### Solving for the biaxial strain in the (010) plane at which Na2SiO3 (Cmc2_1) reaches a target band gap

At which biaxial strain in the (010) plane does the band gap of Na2SiO3 (Cmc2_1) come to 5.587 eV, within 0.010 eV? We answer this with HSE06@PBE calculations in GPAW 26.7.0. Before these calculations, the structures had been relaxed with PBEsol. The available settings are -1, 0, +1 and +2 %. No others can be used.

At 0 %, the first run yields 5.676 eV.

The result exceeds the target. We need a second point to see the trend. At -1 %, the value is 5.732 eV.

A straight line through the last two runs reaches the target at about +1.6 %. The nearest available setting is +2 %. It gives 5.554 eV.

The linear estimate from the last two runs is about +1.4 %. We run the nearest setting, +1 %. The result is 5.617 eV.

The search ends without a match. Neighbouring settings +1 % and +2 % bracket the target 5.587 eV. Both results lie outside the tolerance. Setting +1 % comes closest, with 5.617 eV. Interpolating between the two gives about +1.5 %.